We looked for the thickness of a film with (010) faces that brings the minimum direct gap of Al2AsN (Cm) to 2.73 eV, with a tolerance of 0.10 eV, using r2SCAN in GPAW. The runs were limited to 3.6, 5.4, 7.1 and 8.9 Å, so no other settings were available to us.

At 7.1 Å, the result is 0.92 eV. This is lower than we want, and we need a second point to see which way to go. At 3.6 Å we get 2.78 eV. This meets the target of 2.73 eV within the tolerance, which ends the search.